Finding a target transverse speed of sound among crystals that contain indium

The question here is which of 12 crystals that contain indium reaches a transverse speed of sound of 2.487 km/s, within 0.080 km/s. Candidates are calculated one after the other with PET-OMAD-S, using UPET. Listed below is the mean nearest-neighbour distance for each candidate, known from calculations carried out earlier.

| candidate | mean nearest-neighbour distance (Å) |
|---|---|
| ScAlInN3 (Cm) | 2.000 |
| Sc3GaIn2N6 (C2/m) | 2.203 |
| ScInN2 (P4/nmm) | 2.224 |
| In4SbAsP2 (Cm) | 2.589 |
| Al3Ga2InAs3P3 (P1) | 2.406 |
| InAlN2 (Pmn2_1) | 1.949 |
| AlGa2In2Sb5 (C222) | 2.693 |
| ScAl2InN4 (R-3m) | 2.121 |
| In4AsP3 (P-4m2) | 2.560 |
| Al2InAsP2 (Cm) | 2.406 |
| AlIn5As3P3 (Pm) | 2.517 |
| In2CdS4 (I-4) | 2.483 |

Among crystals that contain indium, earlier results suggest that the transverse speed of sound mostly falls as the mean nearest-neighbour distance rises. The search uses this to choose the next candidate. For the first candidate, InAlN2, the calculation gives 3.868 km/s. To bring the result down, the search picks a crystal with a larger mean nearest-neighbour distance: Sc3GaIn2N6 (2.203 Å). It gives 4.041 km/s. With Sc3GaIn2N6, the result went the wrong way. This shows that the mean nearest-neighbour distance is not the only factor, and the search continues from here. To bring the result down, the search picks a crystal with a larger mean nearest-neighbour distance: In4SbAsP2 (2.589 Å). It gives 2.171 km/s. A linear estimate from the last two results places the target near a mean nearest-neighbour distance of 2.524 Å. The closest remaining candidate is AlIn5As3P3, at 2.517 Å. It gives 2.427 km/s. This crystal meets the target of 2.487 km/s, which ends the search.